For Au2Bi (P6_3/mmc), the pressure that gives a volume per atom of 21.16 Å³ within 0.02 Å³ is determined with PBEsol, using GPAW. The available settings are limited to 0, 0.5, 1 and 1.5 GPa.

At 1 GPa, a value of 21.12 Å³ is obtained in the first run. Because pressure lowers the volume per atom, and the value so far is too low, the search was moved to 0.5 GPa. A value of 21.22 Å³ was found. Neither 0.5 GPa nor 1 GPa gives a result within the tolerance, although the target of 21.16 Å³ lies between them and no setting exists between the two. The best of them is 1 GPa, at 21.12 Å³. A straight line between their results meets 21.16 Å³ at about 0.80 GPa.